**Adjusting the share of Sn replaced by Pb to reach a required band gap of GeSnSe2 (single layer)**

A band gap of 0.865 eV, within 0.010 eV, is targeted for GeSnSe2 (single layer) by varying the share of Sn replaced by Pb. All runs were made in VASP with PBEsol. Apart from 0, 33.3, 66.7 and 100 %, no settings are accessible to the runs.

A first calculation was made at 66.7 %, giving 0.936 eV. Too high a value is obtained. To find the direction, a further run was made at 33.3 %, with a result of 0.865 eV. This falls within the tolerance, so the search is complete after two runs.